This section finds, by PBEsol calculations in VASP 6.6.1, the pressure at which the maximum zone-centre phonon frequency without LO shift of SrCaSn2O6 (P4/mmm) comes within 4 cm⁻¹ of 839 cm⁻¹. Calculations are available only at 0, 4, 8 and 12 GPa.

Starting at 0 GPa, the value obtained is 810 cm⁻¹. Run 1 was placed at a boundary setting and returned a value below the target. All remaining candidates lie on one side of it. The next run, at 4 GPa, returned 842 cm⁻¹. This is within the tolerance of the target, and the search ends.